Among 13 crystals of space group P3, a crystal is sought whose minimum direct gap is 6.9 eV ± 0.2 eV. Candidates are calculated one by one with HSE06@PBE in GPAW 26.7.0. Structures: relaxed with r2SCAN prior to these calculations. For every candidate the mean atomic mass is available in advance:

| candidate | mean atomic mass (u) |
|---|---|
| Tl2SnBiAsS6 | 91.25 |
| YGaIn4N6 | 58.50 |
| HfSi2PbO8 | 47.49 |
| Ba2SrSi6N2O12 | 32.64 |
| Cd6Te4SeS | 107.99 |
| HfSi2GeO8 | 36.27 |
| Si3GeO8 | 23.74 |
| Zn6Te4SeS | 84.48 |
| ZrSi3O8 | 25.29 |
| AlGaIn4N6 | 53.34 |
| K2SnBiAsS6 | 61.20 |
| Si2GePbO8 | 38.67 |
| Mg6Te4SeS | 63.94 |

In earlier results for crystals of space group P3, the minimum direct gap mostly falls as the mean atomic mass rises: a higher mean atomic mass goes with a smaller minimum direct gap. The candidates are chosen accordingly.

Starting with HfSi2PbO8, the calculated minimum direct gap is 3.6 eV.

Too low. Next: Si3GeO8, with a lower mean atomic mass (23.74 u). Result: 6.8 eV.

This is the crystal sought. The search is complete after two runs.